**Share of K replaced by Na as a control of the volume per atom in KH (rock salt)**

We determine the share of K replaced by Na at which the volume per atom of KH (rock salt) reaches 20.3 Å³, within 0.4 Å³, using PBEsol calculations in SIESTA 5.4.2. Calculations are available only at 0, 25, 50, 75 and 100 %.

At 100 %, the first calculation yields 13.8 Å³. Starting from an extreme setting, the first run fell short of the target. With one side of the range excluded, 75 % was chosen next and gave 16.2 Å³. A straight line through the two most recent points meets the target near 32 %. The run at 25 %, the nearest possible setting, yields 20.3 Å³. This value falls within the tolerance, and no further runs are needed.

In order of execution, the runs are as follows.

\begin{tabular}{lr}
\hline
share replaced (\%) & volume per atom (Å³) \\
\hline
100 & 13.8 \\
75 & 16.2 \\
25 & 20.3 \\
\hline
\end{tabular}